Finding the strain along [111] under uniaxial stress that gives Si (diamond) the wanted volume per atom

I am looking for the strain along [111] under uniaxial stress at which the volume per atom of Si (diamond) comes to 19.625 Å³ (within 0.020 Å³), using LDA in GPAW 26.7.0. I can only run calculations at the following settings: -2, -1, 0, +1 and +2 %.

I started at 0 %, which gives 19.753 Å³. The value so far was too high. Since stretching a crystal usually gives it more volume, I moved to −1 %, on the side this points to, and obtained 19.632 Å³. This meets the target within the tolerance, so I concluded the search after two runs.